### Finding the strain along [001] under uniaxial stress at which ScAlO3 (Pnma) reached a chosen minimum direct gap

Our goal was a minimum direct gap of 4.66 eV, within 0.01 eV, for ScAlO3 (Pnma). The question was which strain along [001] under uniaxial stress gave this, and we found out by calculation with PBEsol in Quantum ESPRESSO. We restricted ourselves to -3, -1.5, 0, +1.5 and +3 %, because no calculations could be carried out at any other setting.

The first run, at 0 %, gave 4.85 eV. The value was above the target, but a single run did not show the direction to move in. We tried +1.5 % next and got 4.76 eV. Using a linear estimate from the last two runs, we expected the target at about +3.2 %. The run at +3 %, the nearest available setting, gave 4.66 eV. That result fell within the tolerance of the target, and we ended the search after three runs.